For Cd2WMoO8 (P2), the strain along [001] under uniaxial stress is varied until the volume per atom reaches 13.10 Å³ within 0.01 Å³. All runs use PBE in CP2K 2026.2. The set of permitted settings is limited to -2.4, -1.2, 0, +1.2 and +2.4 %.

The initial run is made at +1.2 % and gives 13.06 Å³. The result is too low, and because stretching a crystal usually gives it more volume, the search moves to +2.4 %. This run gives 13.10 Å³. This value is close enough to the target, and the search stops here.